# Which of the crystals that contain niobium has the wanted formation energy

This search goes through 13 crystals that contain niobium to find a formation energy of −0.564 eV/atom, within 0.100 eV/atom. We calculate the formation energy with MACE-MPA-0 in MACE for one crystal at a time.

For each candidate, the mean nearest-neighbour distance is already known from earlier calculations:

| candidate | structure | mean nearest-neighbour distance (Å) |
|---|---|---|
| HfTa2NbV2C4 | Pm | 2.1393 |
| ZrNbSi2O8 | I-4m2 | 1.7261 |
| Nb3V2N5 | Cm | 2.1462 |
| Ta2NbAl9 | C2/m | 2.6628 |
| TaNb2C3 | Immm | 2.2367 |
| ZrHfNb2O8 | P2 | 2.0184 |
| Sr2TiNbO6 | P4/mmm | 2.1462 |
| Ba2ZrNb3Pb2O12 | I4mm | 2.2221 |
| BaSrHfNbO6 | P4_2/mmc | 2.2357 |
| TiNbVN3 | P3m1 | 2.0936 |
| TaNb2Co8Mo | P-4m2 | 2.4913 |
| Sc2NbO5 | Cmc2_1 | 2.0273 |
| Ca2NbBiO6 | P4/mmm | 2.2298 |

Earlier results for crystals that contain niobium guide the search. In these crystals, the formation energy is mostly higher when the mean nearest-neighbour distance is larger. Starting with Ba2ZrNb3Pb2O12, we find a formation energy of −2.602 eV/atom. The result lies below the target. We therefore turn to Ta2NbAl9, whose mean nearest-neighbour distance of 2.6628 Å is larger, and obtain −0.374 eV/atom. This is too high, so the next candidate has a smaller mean nearest-neighbour distance: TaNb2C3, with 2.2367 Å. It gives −0.580 eV/atom. So the search ends here, with the crystal it looks for.